Finding a chosen surface energy in one of the films with (11-20) faces

The task is to find a crystal with a surface energy of 1.405 J/m², within 0.050 J/m², among 12 films with (11-20) faces. Calculations run one by one with HSE06 in the unnamed code. Table of mean nearest-neighbour distances, one per candidate, from earlier calculations:

```
candidate           crystal structure    film  mean nearest-neighbour distance (Å)
Hf2CN4(11-20)                   P-3m1   8.8 Å                                 1.70
ZnInAsSe(11-20)                   R3m   8.3 Å                                 2.49
CsIBr2(11-20)                    R-3m  12.8 Å                                 2.98
Mg2CdHgTe4(11-20)                P3m1   6.9 Å                                 2.76
CdCN2(11-20)                     R-3m  15.9 Å                                 1.50
CaSnO3(11-20)                     R-3   5.5 Å                                 2.05
ZnSe(11-20)                       R3m   6.0 Å                                 2.41
SrTa2O6(11-20)                  P-31m   7.9 Å                                 1.97
BaAgP(11-20)                 P6_3/mmc   6.6 Å                                 2.73
ZrZnN2(11-20)                    P3m1   4.9 Å                                 1.94
ZnInAsTe(11-20)                   R3m   6.4 Å                                 2.54
Zn2Cd3Te3S2(11-20)                R3m   8.5 Å                                 2.54
```

Known trend for films with (11-20) faces: as mean nearest-neighbour distance rises, surface energy mostly falls. The choice of candidates follows this.

The first candidate is CaSnO3(11-20). Its surface energy comes out as 1.135 J/m².

The value is too low, so the search moves to a smaller mean nearest-neighbour distance. Hf2CN4(11-20) has 1.70 Å, and its result is 1.409 J/m².

This is the crystal that was looked for. The search ends here.